Tuning the mean nearest-neighbour distance of CsPbBr3 (cubic perovskite) through the shear strain between [110] and [001]

The goal is to find the shear strain between [110] and [001] at which the mean nearest-neighbour distance of CsPbBr3 (cubic perovskite) comes to 3.1715 Å, give or take 0.0008 Å. The tool for this is PBEsol, run in the unnamed plane-wave code. Runs were possible at a fixed set of values, namely 0, +1.8, +3.6 and +5.4 %.

The search begins at 0 %, which gives 3.1762 Å. The first run sat at one end of the range of settings, and its result came out too high. That leaves settings on one side only. The next run, at +1.8 %, gives 3.1710 Å. This result is close enough to the target of 3.1715 Å. The search is over after two runs.